### The mean nearest-neighbour distance of HfV3O8 (Pmmm) as a function of the biaxial strain in the (001) plane

The question is this. At which biaxial strain in the (001) plane does the mean nearest-neighbour distance of HfV3O8 (Pmmm) reach 1.9606 Å, within 0.0020 Å? Calculations with MACE-MPA-0 in MACE 0.3.16 will answer it. The choice of setting is limited. A run can be made at 0, +1.5, +3 and +4.5 % only.

The first run, at +1.5 %, gives 1.9758 Å. The current value is too high. We recall that stretching a crystal usually moves its atoms apart. This points to 0 % as the next setting, and the calculation gives 1.9610 Å. With 1.9610 Å at 0 %, the target is met. The search is finished after two runs.